Here is the search for a volume per atom of 15.93 Å³, within 0.40 Å³, among 11 crystals that contain germanium. Each candidate was calculated in turn with PET-OMat-S in UPET. Below is the mean atomic mass of each candidate, which was known beforehand.

<table>
<tr><th>candidate</th><th>mean atomic mass (u)</th></tr>
<tr><td>ZnGeN2 (R-3m)</td><td>41.5</td></tr>
<tr><td>Co3Ni5Si3Ge (Pm)</td><td>52.3</td></tr>
<tr><td>CaHgGeSe3 (P-6)</td><td>91.7</td></tr>
<tr><td>Ni6Si5Ge (Pmm2)</td><td>47.1</td></tr>
<tr><td>Ca4GeN4 (P2_1/c)</td><td>32.1</td></tr>
<tr><td>CdRe6GeC2 (P4/mmm)</td><td>132.6</td></tr>
<tr><td>NiGe (P6/mmm)</td><td>65.7</td></tr>
<tr><td>Zn2AuGe (F-43m)</td><td>100.1</td></tr>
<tr><td>LaPt2GeSn (Pmm2)</td><td>144.1</td></tr>
<tr><td>Ti2Ta2Si3Ge (Pm)</td><td>76.8</td></tr>
<tr><td>V2GePb (Pmmm)</td><td>95.4</td></tr>
</table>

To choose, I relied on what earlier results show for crystals that contain germanium: where the mean atomic mass is higher, the volume per atom is mostly larger too.

1. The first candidate was Ni6Si5Ge, and its volume per atom came out as 11.85 Å³.
2. Since the result was too low, I moved to a crystal with a higher mean atomic mass, NiGe (65.7 u), and got 14.35 Å³.
3. A linear estimate from the last two results gives a mean atomic mass of about 77.5 u. The nearest candidate still left was Ti2Ta2Si3Ge (76.8 u), which gave 15.84 Å³.

That puts it within the tolerance, so I stopped the search with this crystal.